**Searching among crystals of space group C2/m for a given formation energy**

Which of the 11 crystals of space group C2/m has a formation energy of -0.4973 eV/atom, within 0.0600 eV/atom? We calculate the formation energy of one candidate after another with PET-MAD-S 1.6+D3(BJ) in UPET 0.3.1.

For each candidate, the mean atomic mass is known in advance, as the following table shows.

| candidate | mean atomic mass (u) |
|---|---|
| Sc3InN4 | 38 |
| ScAlN2 | 25 |
| Li2ScBiS4 | 50 |
| Li2LaBiS4 | 61 |
| Y6ScAlN8 | 45 |
| As2Se3 | 77 |
| Ga3Te2Se | 91 |
| Hf3TiSe8 | 101 |
| Li2YBiS4 | 55 |
| Rb5KF6 | 48 |
| Y2ScInN4 | 49 |

Since earlier results for crystals of space group C2/m show that a higher mean atomic mass mostly comes with a higher formation energy, we choose the next candidate with this in mind.

The first candidate is Sc3InN4, whose formation energy comes out at -1.7219 eV/atom. The value is too low. A higher mean atomic mass should help, so we take Ga3Te2Se, whose mean atomic mass is 91 u, and obtain -0.5039 eV/atom. This crystal satisfies the target of -0.4973 eV/atom, which ends the search.